The mean nearest-neighbour distance of CaBrCl (P2/m) should come to 2.8074 Å, within 0.0010 Å. The question is which biaxial strain in the (001) plane achieves this, and MACE-MPA-0 calculations in MACE 0.3.16 settle it. Runs were possible at a fixed set of values, namely -2.4, -1.2, 0, +1.2 and +2.4 %.

The first run, at 0 %, gives 2.8143 Å. The result is too high. Basic physics says that stretching a crystal usually moves its atoms apart. This makes -1.2 % the sensible next setting. It returns 2.8069 Å. That counts as a match for 2.8074 Å. The search stops after two runs. Interpolation between the runs suggests that -1.12 % would give exactly 2.8074 Å.